Which of 11 crystals of two elements has a band gap of 4.74 eV, within 0.20 eV? To find out, the band gap is calculated with r2SCANh in VASP, one candidate at a time. All values refer to crystal structures that were relaxed beforehand with r2SCAN.

The mean atomic mass of all candidates is already available and is shown below.

| candidate | mean atomic mass (u) |
|---|---|
| Ga3Os (P4_2/mnm) | 100 |
| HfO2 (fluorite) | 70 |
| Si3N4 (P6_3/m) | 20 |
| SiGe7 (Pmn2_1) | 67 |
| TiO2 (P6_222) | 27 |
| AlP (zinc blende) | 29 |
| SnO2 (P6_222) | 50 |
| SiGe (zinc blende) | 50 |
| Mg3Bi2 (P-3m1) | 98 |
| CrSi2 (P6_222) | 36 |
| Ga3Ru (P4_2/mnm) | 78 |

In earlier calculations on crystals of two elements, a higher mean atomic mass has mostly been accompanied by a smaller band gap, which gives the search a sensible direction.

1. The first candidate is SnO2, and its band gap comes out at 3.52 eV.
2. The result falls short, which calls for a crystal with a lower mean atomic mass. The choice falls on AlP, at 29 u, and the calculation gives 2.41 eV.
3. AlP breaks the rule of thumb by moving away from the target, so more than the mean atomic mass must be at work. The search continues nonetheless. Being too low, the result points towards a lower mean atomic mass, so Si3N4 is tried next. Its mean atomic mass is 20 u, and it yields 5.77 eV.
4. A linear estimate places the target at a mean atomic mass of around 23 u, so the next candidate is TiO2, whose mean atomic mass is 27 u. It gives 4.79 eV.

The result sits close enough to the target to settle the matter, and the search ends with this crystal after four runs.